**Adjusting strain along [0001] under uniaxial stress to bring GaB12C2 (R-3m) to a target mean nearest-neighbour distance**

Aim of these runs: find the strain along [0001] under uniaxial stress at which the mean nearest-neighbour distance of GaB12C2 (R-3m) comes to 1.673 Å within 0.001 Å. Method: PBEsol, program: GPAW. My calculations are restricted to -2.4, -1.2, 0, +1.2 and +2.4 %, so the answer has to come from those runs.

Starting point: +1.2 %, giving 1.692 Å. The last result is too high, and stretching a crystal usually moves its atoms apart. I therefore chose -1.2 % as the next setting. Result: 1.679 Å. The linear estimate from the last two runs is about -2.3 %. Nearest setting available: -2.4 %. Result: 1.673 Å. That is inside the tolerance, and I need no further runs.